# A worked example: thickness of a hydrogen-capped film with (001) faces and the ionisation energy of Si (diamond)

For Si (diamond), we look for the thickness of a hydrogen-capped film with (001) faces that gives an ionisation energy of 4.86 eV (within 0.03 eV). Calculations with PBE in Quantum ESPRESSO will tell us. Our choice is limited to 5.5, 9.6, 13.7 and 17.8 Å. Any other setting is outside what we can compute.

First try: 13.7 Å. This gives 4.94 eV.

The value is above the target. With a single point we cannot yet see the direction. We try 9.6 Å. The result is 5.11 eV.

The value moved away from the target. We reverse and run at 17.8 Å. This gives 4.87 eV.

That is within the tolerance, so the search ends.

Here is the full list of runs. The order is the order of calculation.

```
thickness (Å)	ionisation energy (eV)
13.7	4.94
9.6	5.11
17.8	4.87
```